Using RPBE in VASP 6.6.1, I searched for the pressure at which the minimum direct gap of BaO2 (Pnma) equals 3.790 eV, within a tolerance of 0.008 eV. For the structures themselves, I relied on an earlier relaxation with r2SCAN. Only the settings 0, 1.5, 3 and 4.5 GPa can be run, and no values in between.

At 0 GPa, the first calculation gave 3.726 eV. 3 GPa was tried next, because the first run, made at the end of the range of settings, gave a value that was too low and left candidates on one side only. It gave 3.808 eV. The target therefore lies between the results at 0 GPa and 3 GPa, so the next run was at 1.5 GPa, between the two. It gave 3.766 eV. Neither 1.5 GPa nor 3 GPa gives a result within the tolerance, although these two settings are neighbours and their results lie on either side of 3.790 eV. Of the two, 3 GPa comes closest with 3.808 eV. Interpolating linearly between them would put 3.790 eV at about 2.4 GPa.